Our aim is to find the biaxial strain in the (0001) plane at which ZnNiSe2 (R-3m) has a density of 7.097 g/cm³, within 0.009 g/cm³. To this end we carry out a series of r2SCAN calculations in the unnamed plane-wave code. Here the choice is limited: a run can be performed at -2.4, -1.6, -0.8 and 0 %, and at no other setting.

Our first run is made at 0 % and returns 6.914 g/cm³. We know that stretching a crystal usually lowers its density. With the current value too low, this points us toward −1.6 %, and the run there gives 7.034 g/cm³. If we draw a straight line through the last two results, it meets the target at roughly −2.44 %. We therefore run at −2.4 %, the closest setting available, and obtain 7.096 g/cm³. The result therefore lies close enough to the target of 7.097 g/cm³, and we stop after three runs.